Question: at which pressure does the lattice parameter c of Al2SiO5 (P-1) reach 7.8135 Å, within 0.0030 Å? Calculations with r2SCAN in VASP 6.6.1 answer it. Runs are possible only at 0, 1.5, 3 and 4.5 GPa.

The first try uses 0 GPa and yields 7.8504 Å.
Because pressure usually shortens the lattice parameters, a value that is too high calls for a step toward 1.5 GPa. That run yields 7.8316 Å.
The last two runs, joined by a straight line, point to about 2.9 GPa. The next run, at 3 GPa, the nearest available setting, gives 7.8134 Å.
The result is close enough to the target of 7.8135 Å. The search stops here.